Here is the question. Which of these 8 crystals with the half-Heusler structure has a bulk modulus of 212 GPa, within 6 GPa? We calculate the bulk modulus one candidate at a time, with vdW-DF-C09 in SIESTA 5.4.2.

The table below lists the mean nearest-neighbour distance for each candidate. These values come from earlier calculations.

```
candidate  mean nearest-neighbour distance (Å)
LiZnN                                    2.111
SnNF                                     2.292
HfNF                                     2.223
LiGaSi                                   2.541
LiGaGe                                   2.603
LiZnP                                    2.475
ZrNF                                     2.240
HfPtSi                                   2.624
```

Among crystals with the half-Heusler structure, earlier results link the two properties. A larger mean nearest-neighbour distance mostly comes with a lower bulk modulus. That guides the next choice.

The search begins with SnNF. Its bulk modulus is 140 GPa. The result is too low, so the next mean nearest-neighbour distance should be smaller. HfNF has 2.223 Å. It gives 207 GPa. That is close enough to the target. This crystal is the one, and it took two runs to find.